This search looks for a crystal among 12 crystals of space group R3m whose minimum optical phonon frequency comes to 56.24 cm⁻¹, to within 5.00 cm⁻¹. Each is calculated in turn with PBEsol in VASP. Mean nearest-neighbour distance of the candidates, from earlier calculations:

```
candidate	mean nearest-neighbour distance (Å)
In5SbP4	2.568
MgCd3Se3S	2.571
Ga3In2N5	1.991
TiRuCN	2.014
MgHgO2	2.028
AlGaCO	1.930
AlIn3Sb3N	2.328
Ga4In3P7	2.399
AlGa2In2Sb5	2.687
ScGaN2	1.988
Zn4CdTe5	2.642
ZnS	2.320
```

The choice follows a trend seen before in crystals of space group R3m. A larger mean nearest-neighbour distance there mostly means a lower minimum optical phonon frequency.

1. First candidate: MgCd3Se3S. Minimum optical phonon frequency: 28.56 cm⁻¹.
2. This lies below the target. A crystal with a smaller mean nearest-neighbour distance is tried next: Ga4In3P7, at 2.399 Å. The result is 35.67 cm⁻¹.
3. Result too low. Next candidate ZnS, mean nearest-neighbour distance 2.320 Å, smaller than before. Result 55.23 cm⁻¹.

This crystal is the one the search was looking for.